Among 9 crystals of space group P3m1 that contain carbon, we seek one whose density of states near the Fermi level equals 0.36 states/eV per atom within 0.01 states/eV per atom. The density of states near the Fermi level is computed with rVV10 in Quantum ESPRESSO, for a single candidate per run. Each candidate is listed below with its mean atomic mass, which is known in advance.

| candidate | mean atomic mass (u) |
|---|---|
| SnC | 65 |
| TiWC | 81 |
| TaC | 96 |
| SiGe3C2 | 45 |
| HfC | 95 |
| SiC | 20 |
| Si3Ge2SnC2 | 47 |
| TiC | 30 |
| Si3Ge2PbC2 | 58 |

The choice is guided by earlier results for crystals of space group P3m1 that contain carbon. In those, crystals with a higher mean atomic mass mostly show a higher density of states near the Fermi level.

1. Run 1: SiC, which gives 0.17 states/eV per atom.
2. That is too low, so a crystal with a higher mean atomic mass is next: Si3Ge2SnC2, with a mean atomic mass of 47 u. It gives 0.19 states/eV per atom.
3. The result is below the target. We therefore choose a candidate with a higher mean atomic mass, namely TiWC (81 u), and obtain 0.31 states/eV per atom.
4. Linear estimate from the last two points: a mean atomic mass of about 95 u. The closest remaining candidate is HfC, at 95 u, and it yields 0.36 states/eV per atom.

This value matches the target of 0.36 states/eV per atom, so the crystal is the one sought, and we stop here.